This section searches 10 crystals that contain yttrium for one with a bulk modulus of 151.60 GPa within 6.00 GPa. Each candidate's bulk modulus is calculated in turn with PET-OMat-S, using UPET. The formation energy of each candidate is known from earlier calculations and is listed below.

```
candidate,formation energy (eV/atom)
CsYAg8 (C2/m),0.033
Y6ScAlN8 (C2/m),-1.635
YZnIn (Imma),-0.380
YAl2GaN4 (P3m1),-1.088
YIn2Ru3 (P6/mmm),0.083
SrY2Si2 (P4mm),-0.274
YSc2N3 (C2/m),-1.862
YPt3B (R-3m),-0.773
LuY3Ni4Sb4 (P-43m),-0.898
YAl4 (Imma),-0.347
```

Among crystals that contain yttrium, a higher formation energy has mostly gone with a lower bulk modulus in earlier results. This trend is used to choose which candidate to try.

1. A first calculation, for CsYAg8, returns 13.05 GPa.
2. With the value below the target, a candidate with a lower formation energy is needed, and Y6ScAlN8 (-1.635 eV/atom) gives 161.54 GPa.
3. With the value above the target, a candidate with a higher formation energy is needed, and YAl2GaN4 (-1.088 eV/atom) gives 150.00 GPa.

This meets the target of 151.60 GPa to within tolerance, and the search among the crystals ends.